The aim here is to find the biaxial strain in the (001) plane at which the minimum direct gap of HgI2 (P4_2/nmc) reaches 2.619 eV, within 0.010 eV. This is done with calculations using PBEsol0 in PySCF. The crystal structures used here had been relaxed beforehand with a different method, PBE+D3(BJ). Calculations can only be carried out at the following settings: -2.4, -1.2, 0, +1.2 and +2.4 %.

Starting at 0 %, the calculated value is 2.572 eV. Because the result is too low and the direction is not yet known, a second run is made at +2.4 %. This gives 2.459 eV. Following a straight line through the last two points, the target should be reached at about −1.0 %. At −1.2 %, the closest setting available, the result is 2.617 eV. This meets the target of 2.619 eV within the tolerance, and the search ends.